The question addressed was which of 10 crystals that contain boron would have an effective electron mass of 1.0 mₑ with a tolerance of 0.1 mₑ. Calculations with PBE+D3(BJ) in Quantum ESPRESSO 7.5 were performed on one candidate at a time. For each candidate, the minimum direct gap obtained in earlier calculations is listed in the table that follows.

| candidate | minimum direct gap (eV) |
|---|---|
| InB5Sb3N3 (C2) | 0.58 |
| Al3B5N8 (Pm) | 2.09 |
| AlB5N6 (R32) | 3.79 |
| GaB5Sb3N3 (C2) | 0.78 |
| B2PN (Cmm2) | 0.94 |
| AlB5As6 (Amm2) | 0.68 |
| AlB5As3N3 (C2) | 1.52 |
| MgB2Br8 (P-3m1) | 2.15 |
| AlGaB2N4 (P-6m2) | 2.32 |
| GaBP2 (R3m) | 1.22 |

In earlier results for crystals that contain boron, crystals whose minimum direct gap was larger mostly also had a larger effective electron mass. Candidates were chosen with this in mind.

Starting with GaBP2, the calculation gave 0.3 mₑ. The value lay below the target, so the search moved to a larger minimum direct gap. For AlB5N6, with 3.79 eV, the calculation gave 1.0 mₑ. The crystal was therefore the one sought, and the search concluded.